There are 13 crystals of space group P3m1 to choose from. We want one with a lattice parameter a of 4.05 Å, give or take 0.05 Å. We calculate one candidate at a time with PW91 in Quantum ESPRESSO. We already know the mean atomic mass for all candidates. The table shows these values.

```
candidate   mean atomic mass (u)
InAlN2                        42
GaInP2                        62
Hg2TeS                       140
HfNbN                         95
TaVMo                        109
TaWMo                        154
InBN2                         38
Zn2SeS                        60
Cd2Hg2SeS3                   100
GaInAs2                       84
HfWN                         125
Zn2TeS                        73
Cd2Pb2SeS3                   102
```

Earlier results for crystals of space group P3m1 show a trend. Those with a higher mean atomic mass mostly have a larger lattice parameter a. I used this to choose the next candidate. The search begins with TaVMo. Its lattice parameter a is 4.40 Å. This is too high. So we pick a crystal with a lower mean atomic mass: GaInAs2, with 84 u. It gives 4.21 Å. From the last two results, a straight line suggests a mean atomic mass near 63 u. We take GaInP2, whose mean atomic mass is 62 u. The result is 4.04 Å. That matches the target of 4.05 Å within the tolerance. The search ends with this crystal.